Among 14 crystals that contain bromine, we look for one with a band gap of 4.07 eV, within 0.20 eV, calculating the band gap with LDA in GPAW 26.7.0 for one candidate at a time.

The formation energy of each candidate is known from earlier calculations and is listed below.

| candidate | structure | formation energy (eV/atom) |
|---|---|---|
| LiAlBr4 | Cmmm | -1.5161 |
| LiGaBr4 | Cmmm | -1.2739 |
| CsPbIBr2 | P4/mmm | -1.4294 |
| CsPbBr2F | P4/mmm | -1.8857 |
| Mg2PbBiBr3 | P4/mmm | -0.9333 |
| Cd2AsBr | R3m | -0.3384 |
| Mg2SbBr | R3m | -0.6578 |
| Mg2PbPBr3 | P4/mmm | -1.0072 |
| Cs2Pb2Br3Cl3 | Cm | -1.5871 |
| Cs2Sn2Br3Cl3 | Cm | -1.5474 |
| Zn2AsBr | P3m1 | -0.3838 |
| Na2BrCl | R-3m | -1.8910 |
| Cs4BrCl3 | Pmmm | -2.1473 |
| CsPbBr3 | I4/mcm | -1.5461 |

Earlier work on crystals that contain bromine shows that their formation energy and band gap mostly move in opposite directions: a higher formation energy tends to mean a smaller band gap. This informs our choice. For Cd2AsBr, the first candidate, we obtain 0.00 eV. The result falls short of the target, which points to a lower formation energy. We therefore take CsPbBr2F (-1.8857 eV/atom) and obtain 1.40 eV. The value lies below the target, so we move to Cs4BrCl3, whose lower formation energy of -2.1473 eV/atom should help. It gives 4.59 eV. Drawing a straight line through the last two points, we expect the target at a formation energy of roughly -2.1047 eV/atom. Na2BrCl, at -1.8910 eV/atom, is the nearest of those remaining and gives 4.17 eV. This meets the target of 4.07 eV within the tolerance, so the search ends with this crystal.